Looking for the biaxial strain in the (11-20) plane that puts the volume per atom of Al2Ga3InP3N3 (P31m) at 16.45 Å³ to within 0.05 Å³, using PBEsol calculations in VASP. The available settings are limited to -1.5, 0, +1.5 and +3 %, and the answer must be sought among these.

Starting point -1.5 %, result 15.50 Å³. +1.5 % is the next setting to try, since the current value is too low and stretching a crystal usually gives it more volume. It comes out at 16.09 Å³. Drawing a straight line through the last two points puts the target near +3.3 %. So next is +3 %: 16.43 Å³. That matches 16.45 Å³ within the tolerance. Search finished.